Question: at which pressure does the density of Y2GaAg (P4/mmm) reach 6.76 g/cm³, within 0.03 g/cm³? Calculations with PBE in CP2K answer it. Runs are available only at 0, 1.5, 3 and 6 GPa.

The first run is at 0 GPa. It gives 6.25 g/cm³. Current value: too low. It is known that pressure raises the density. That points to 1.5 GPa, which gives 6.39 g/cm³. A straight line through the last two runs reaches the target at about 5.5 GPa. The nearest setting available is 6 GPa. It gives 6.75 g/cm³. This meets the target of 6.76 g/cm³. No further runs.